Using GFN1-xTB in tblite, we search for the biaxial strain in the (0001) plane at which the volume per atom of Si5Ge3 (P3m1) equals 22.48 Å³, give or take 0.05 Å³. Calculations are available only at -3, -2, -1 and 0 %, so the answer has to be one of these settings.

The search opens with a run at 0 %, which gives 22.79 Å³.

-2 % is the next choice: the value is too high, and stretching a crystal usually gives it more volume. It yields 22.13 Å³.

A straight line through the last two runs reaches the target at about -0.9 %. The nearest available setting is -1 %, which gives 22.46 Å³.

That is close enough to 22.48 Å³, and the search stops after three runs.